The task is to find the biaxial strain in the (0001) plane at which the density of Al3Ga3AsP5 (P3m1) reaches 3.430 g/cm³, within 0.004 g/cm³. This is answered by calculations with PET-OMat-S+D3(BJ) in UPET 0.3.1. The settings for which runs can be made are limited to -0.5, 0, +0.5 and +1 %. Values between or beyond these cannot be calculated.

The first run, at 0 %, gives 3.484 g/cm³. With the value too high, the choice of the next setting follows from physics: stretching a crystal usually lowers its density. The run at +1 % gives 3.429 g/cm³. With 3.429 g/cm³ at +1 %, the target of 3.430 g/cm³ is met. In total, two runs were needed. An interpolation between the runs places the exact value of 3.430 g/cm³ at about +0.982 %.